This search covers 10 crystals of four elements, and the aim is a minimum direct gap of 3.2 eV within 0.1 eV. Candidates are calculated one by one with PBEsol in VASP 6.6.1. From earlier calculations, the mean nearest-neighbour distances of the candidates are as follows.

<table>
<tr><th>candidate</th><th>mean nearest-neighbour distance (Å)</th></tr>
<tr><td>CsCdI2Br (Pmmm)</td><td>3.08</td></tr>
<tr><td>K2AgBiCl6 (Fm-3m)</td><td>2.85</td></tr>
<tr><td>CaMg2CdO4 (Cm)</td><td>2.03</td></tr>
<tr><td>MgZnCd2S4 (P222_1)</td><td>2.41</td></tr>
<tr><td>CsLiMoO4 (Cm)</td><td>1.94</td></tr>
<tr><td>Sr2TiSnO6 (Fm-3m)</td><td>2.13</td></tr>
<tr><td>LiMg14SbO16 (P4/mmm)</td><td>2.06</td></tr>
<tr><td>ZrHf2SiO8 (C222)</td><td>1.91</td></tr>
<tr><td>CaAlPO (P6_3mc)</td><td>2.05</td></tr>
<tr><td>Zr2SiGeO8 (Cm)</td><td>1.81</td></tr>
</table>

For crystals of four elements, earlier results point to a link: a larger mean nearest-neighbour distance usually comes with a smaller minimum direct gap. The search uses this as a guide. A first calculation, for CsCdI2Br, yields a minimum direct gap of 1.4 eV. Since the result is below the target, the next candidate has a smaller mean nearest-neighbour distance. The choice is MgZnCd2S4 (2.41 Å), which gives 1.7 eV. The value lies below the target, so the search turns to a smaller mean nearest-neighbour distance and takes Zr2SiGeO8, at 1.81 Å. This gives 3.6 eV. According to a straight line through the last two points, a mean nearest-neighbour distance of about 1.94 Å should meet the target. The closest remaining choice, CsLiMoO4 at 1.94 Å, gives 4.0 eV. This does not follow the rule of thumb: CsLiMoO4 lies further from the target than before, so more than the mean nearest-neighbour distance is involved. The search continues. With the result too high, Sr2TiSnO6 is chosen for its larger mean nearest-neighbour distance of 2.13 Å. It yields 3.2 eV. Thus the crystal being looked for is found after five runs.